Searching crystals of space group R-3m that contain nitrogen for a chosen density

Which of 14 crystals of space group R-3m that contain nitrogen has a density of 8.110 g/cm³, within 0.200 g/cm³? We calculate the density for one candidate at a time with PBE in VASP.

The mean atomic mass is already known for each candidate.

| candidate | mean atomic mass (u) |
|---|---|
| GaIn4N5 | 59.90 |
| YScAl2N4 | 30.48 |
| SrZrN2 | 51.71 |
| Y2Sc5N7 | 35.76 |
| Ta5C2N3 | 97.08 |
| Ta3Al3N8 | 52.56 |
| TiGeN2 | 37.13 |
| Zr2Hf2C3N | 73.68 |
| LaYN2 | 63.96 |
| Zr5CN4 | 52.42 |
| Si5CN8 | 18.89 |
| Sc4GaN5 | 31.96 |
| Sn2NCl | 71.72 |
| Lu3Sc2N5 | 68.49 |

Among crystals of space group R-3m that contain nitrogen, those with a higher mean atomic mass mostly have a higher density, according to earlier results. The search follows this. We start with Y2Sc5N7, which gives 4.777 g/cm³. This lies below the target. We move to a higher mean atomic mass and pick GaIn4N5 (59.90 u). It gives 8.027 g/cm³. So this crystal is the one. The search took two runs.